Our aim is a Poisson's ratio of 0.2883 for CaO (rock salt), within 0.0060. The setting to vary is the share of Ca replaced by Zn, and each run is a PBEsol calculation in VASP 6.6.1. Runs can be done at 0, 25, 50, 75 and 100 %, but not at any setting in between or beyond.

The search begins at 50 %, with a result of 0.2593.

We are below the target, and with only one run we cannot say which way to go. Trying 0 % gives 0.2189.

From a straight line through the two latest results, the target should be reached at about 86 %. Running at 75 %, the nearest option, gives 0.2879.

This result is close enough, so no further runs are needed.